Question: which of 9 crystals that contain hafnium has a shear modulus of 115.88 GPa, within 4.00 GPa? The shear modulus is calculated for one candidate at a time, with PET-OMat-S in UPET.

From previous calculations, the formation energy of each candidate is listed below.

```
candidate	structure	formation energy (eV/atom)
LaHfN2	P4/mmm	-1.277
ZrHfTi2N4	Cmmm	-1.756
Hf2TiNbSi4	Pmmm	-0.430
Hf2NbMo3N6	P-62m	-0.914
HfTi2AlN	Cmcm	-1.017
Hf4AlN3	P6_3/mmc	-1.469
Hf6SiSnB	P-6	-0.464
Hf3Ni4	R-3	-0.502
Hf3TiZnAu	Cm	-0.299
```

Guide for the choice: in earlier results for crystals that contain hafnium, a higher formation energy mostly comes with a lower shear modulus.

The first calculation, for Hf3TiZnAu, gives 49.98 GPa. To bring the value up, HfTi2AlN is chosen (formation energy -1.017 eV/atom, lower). Result: 95.32 GPa. Linear estimate: target at a formation energy near -1.343 eV/atom. Of the remaining candidates, LaHfN2 at -1.277 eV/atom comes closest. Result: 101.64 GPa. The result lies below the target. The next candidate therefore has a lower formation energy: Hf4AlN3, at -1.469 eV/atom, which gives 117.25 GPa. It meets the target of 115.88 GPa. This is the crystal sought.